# Searching chlorine-doped crystals for a given substitution energy

Target: a substitution energy of 5.38 eV, within 0.30 eV. Candidates: 16 chlorine-doped crystals. Method: PBEsol in Quantum ESPRESSO, one calculation at a time.

Each candidate has a known distance to the site's neighbours from earlier work. The values are these:

| candidate | crystal structure | defect | mean distance to neighbours (Å) |
|---|---|---|---|
| LiNbO2 | P6_3/mmc | Cl-doped, cell of 32 atoms | 2.335 |
| Pb3SeS2 | I4/mmm | Cl-doped, cell of 30 atoms | 3.129 |
| Ca3PbO | Pm-3m | Cl-doped, cell of 35 atoms | 2.650 |
| CsO | Immm | Cl-doped, cell of 32 atoms | 3.103 |
| CdHgS2 | P3m1 | Cl-doped, cell of 36 atoms | 2.854 |
| Sr2ZrTiO6 | I4/m | Cl-doped, cell of 40 atoms | 2.395 |
| K3Ta2NbO9 | P4/mmm | Cl-doped, cell of 60 atoms | 2.400 |
| Hf2TiN3 | Immm | Cl-doped, cell of 30 atoms | 2.446 |
| Zr3HfSi4S4 | I4mm | Cl-doped, cell of 24 atoms | 2.725 |
| Ba3Sr3P4O16 | C2/m | Cl-doped, cell of 26 atoms | 2.806 |
| W3MoO12 | Amm2 | Cl-doped, cell of 32 atoms | 2.292 |
| NbFeO4 | Cmmm | Cl-doped, +2% biaxial strain in the (001) plane, cell of 24 atoms | 2.331 |
| Li5GaTeN2 | P4/mmm | Cl-doped, cell of 36 atoms | 2.861 |
| TiMoC2 | R-3m | Cl-doped, cell of 28 atoms | 2.432 |
| AlGaO3 | R32 | Cl-doped, cell of 40 atoms | 2.265 |
| Si2N2O | Cmc2_1 | Cl-doped, cell of 30 atoms | 2.209 |

Among chlorine-doped crystals, earlier results link the two properties. When the distance to the site's neighbours is larger, the substitution energy is mostly lower. The choice follows this.

Start with Cl-doped Ca3PbO. Result: 3.76 eV. The value falls short. The choice moves to a smaller distance to the site's neighbours: Cl-doped Hf2TiN3, at 2.446 Å. It gives 4.82 eV. By a linear estimate the target lies at a distance to the site's neighbours near 2.338 Å. Among those left, Cl-doped LiNbO2 is closest (2.335 Å). Its result: 5.44 eV. That is close enough to 5.38 eV. This crystal is the answer.